Which of 10 crystals of space group P-42m has a transverse speed of sound of 1.80 km/s, within 0.05 km/s? The transverse speed of sound is calculated with SevenNet-0 in SevenNet 0.13.0, one candidate at a time.

The table below lists the mean atomic mass of each candidate, which is already known.

```
candidate,mean atomic mass (u)
Si5GeSn2,56.31
MgZn6CdS8,49.09
CaZn6CdS8,50.08
Ga4SbAsP2,67.19
Si5Sn2Pb,73.13
Si5Sn2C,48.73
ScAl2InN4,33.72
In4SbAsP2,89.74
Al4SbAsP2,45.82
ZrHf2NbO8,55.76
```

Guiding the choice is a trend from earlier results for crystals of space group P-42m: those with a higher mean atomic mass mostly have a lower transverse speed of sound.

First up: MgZn6CdS8, with a transverse speed of sound of 2.65 km/s. That is too high, so a crystal with a higher mean atomic mass is next: Ga4SbAsP2, whose mean atomic mass is 67.19 u. It gives 2.31 km/s. With the value too high, Si5Sn2Pb is tried next for its higher mean atomic mass of 73.13 u. Result: 1.92 km/s. Since the result exceeds the target, In4SbAsP2 follows, with a higher mean atomic mass of 89.74 u, and yields 1.79 km/s. With a result matching 1.80 km/s, this crystal is the one looked for. It took four runs.